Among 11 crystals that contain gallium, we are looking for a Young's modulus of 53 GPa, within 9 GPa, calculating one candidate after another with PET-OMat-S in UPET 0.3.1. For each candidate, the mean nearest-neighbour distance is known from calculations done before. The values are:

```
candidate            mean nearest-neighbour distance (Å)
Al2GaBN4 (I-42m)                                   1.735
Sc3Al3Ga2Ni (P-62m)                                2.630
Ga5In2Sb5As2 (Cm)                                  2.628
Ga2InSb2As (Imm2)                                  2.595
YGaInAs3 (C2/m)                                    2.781
AlGaSbN (Pmc2_1)                                   2.146
Ga2InSb3 (P3m1)                                    2.721
Ga3AlN4 (P-43m)                                    1.930
GaIn2N3 (Cm)                                       2.057
Al5GaIn2As8 (Imm2)                                 2.503
Mn4GaCo2Si (P-4m2)                                 2.449
```

For crystals that contain gallium, past results suggest that a lower Young's modulus usually comes with a larger mean nearest-neighbour distance. We pick candidates with that in mind.

1. The search opens with AlGaSbN. Its Young's modulus is 72 GPa.
2. To bring the value down to the target, we chose a crystal with a larger mean nearest-neighbour distance, namely Al5GaIn2As8 at 2.503 Å. The result is 87 GPa.
3. Contrary to the rule of thumb, Al5GaIn2As8 took us further from the target. Clearly the mean nearest-neighbour distance doesn't decide everything, and the search goes on. To bring the value down to the target, we chose a crystal with a larger mean nearest-neighbour distance, namely Sc3Al3Ga2Ni at 2.630 Å. The result is 165 GPa.
4. With Sc3Al3Ga2Ni, the value went the wrong way. So the mean nearest-neighbour distance is only part of the picture, and we continue. To bring the value down to the target, we chose a crystal with a larger mean nearest-neighbour distance, namely YGaInAs3 at 2.781 Å. The result is 56 GPa.

This is the one we were looking for, found after four runs.